Among 11 films that contain lithium, we seek one whose electron affinity is 3.14 eV within 0.10 eV, calculating candidates one by one with PBE in VASP. From earlier work, the band gap is available for each of the candidates, and is collected in the following table.

| candidate | crystal structure | film | band gap (eV) |
|---|---|---|---|
| Li3AgBrCl3(100) | I4mm | 7.8 Å | 2.77 |
| Li2IrReO6(11-20) | R-3 | 5.1 Å | 0.39 |
| NaLiCl2O8(010) | Amm2 | 10.2 Å | 5.32 |
| LiH(110) | rock salt | 14.2 Å | 3.01 |
| Li2ICl(11-20) | R-3m | 6.0 Å | 3.50 |
| LiNbO3(10-11) | – | 9 Å, O at the surface | 3.66 |
| LiNiO2(100) | C2/m | 4.8 Å | 0.27 |
| LiInTe2(11-20) | P3m1 | 6.9 Å | 1.18 |
| Li2S(111) | antifluorite | 6.6 Å | 3.54 |
| LiCdAs(110) | half-Heusler | 4.5 Å | 1.00 |
| Li2CO3(001) | C2/c | 5.8 Å | 4.93 |

The choice is guided by earlier results for films that contain lithium, in which the electron affinity is mostly smaller where the band gap is larger.

1. For Li2ICl(11-20), the first crystal calculated, the electron affinity is 2.27 eV.
2. This is too low, so a crystal with a smaller band gap is taken next: LiH(110), whose band gap is 3.01 eV. It gives 1.37 eV.
3. Against expectation, LiH(110) lies further from the target than before, which shows that the band gap alone does not decide the outcome. We proceed with the search. To raise the result, a candidate with a smaller band gap is needed, and LiInTe2(11-20) (1.18 eV) is calculated next, giving 4.24 eV.
4. Being too high, the result points towards a larger band gap. The choice falls on Li3AgBrCl3(100) (2.77 eV), which gives 3.17 eV.

The result agrees with the target of 3.14 eV to within the tolerance, so this crystal is the one required.